Among 9 crystals that contain titanium, I wanted to find one with a density of states near the Fermi level of 0.81 states/eV per atom, allowing 0.03 states/eV per atom. Rather than calculating all of them, I computed the density of states near the Fermi level with PBE in FLEUR for one candidate after another.

I list here the mean atomic mass of the candidates, a quantity already available for all of them.

\begin{tabular}{lrr}
\hline
candidate & structure & mean atomic mass (u) \\
\hline
TiCo6W & P-6m2 & 73.2 \\
LiTi2GaO6 & P4/mmm & 26.8 \\
ZrTiGe2 & Amm2 & 71.1 \\
Ti3Co3Si2Ge & P-6 & 49.9 \\
Zr3Ti2N5 & C2/m & 43.9 \\
TiAlCo6 & P4/mmm & 53.6 \\
Ti2NbGe6 & C222 & 69.4 \\
TiAu & Pmma & 122.4 \\
TiNb3N4 & R-3m & 47.8 \\
\hline
\end{tabular}

Earlier results for crystals that contain titanium show that those with a higher mean atomic mass mostly have a higher density of states near the Fermi level. I use this to guide the choice of the next candidate.

I began with TiAlCo6, for which the density of states near the Fermi level comes out as 1.31 states/eV per atom. The result is above the target. Moving to a lower mean atomic mass, I took LiTi2GaO6, at 26.8 u, which gives 0.32 states/eV per atom. A linear estimate from the last two results places the target near a mean atomic mass of 40.1 u. The closest remaining candidate is Zr3Ti2N5 (43.9 u), which gives 0.41 states/eV per atom. As the value is too low, I went on to Ti3Co3Si2Ge, whose mean atomic mass of 49.9 u is higher. The calculation gives 0.79 states/eV per atom. With this, I have found the crystal sought. The search took four runs.